Calculations with MACE-MPA-0 (MACE 0.3.16) were used to establish which pressure brings the lattice parameter a of SrRuO3 (cubic perovskite) to 3.9439 Å, with a tolerance of 0.0030 Å. At 0, 2.5, 5 and 10 GPa, and at no other setting, runs could be performed.

Starting at 0 GPa, the calculation yields 3.9812 Å. So far the result is too high, and pressure usually shortens the lattice parameters. The search therefore moves to 5 GPa, where the value is 3.9449 Å. This lies within the tolerance, so the search ends here.